**Finding the biaxial strain in the (11-20) plane that gives V5CN4 (R-3m) a target volume per atom**

Which biaxial strain in the (11-20) plane brings the volume per atom of V5CN4 (R-3m) to 8.411 Å³, within 0.020 Å³? The answer is sought with PET-OMAD-S in UPET. Calculations are available only at the following settings: -2, -1, 0, +1 and +2 %.

Starting at 0 %, the run gives 8.504 Å³. So far the result is too high. It is known that stretching a crystal usually gives it more volume. The search therefore continues with -1 % and obtains 8.409 Å³. This lies within the tolerance of the target, so the search ends after two runs.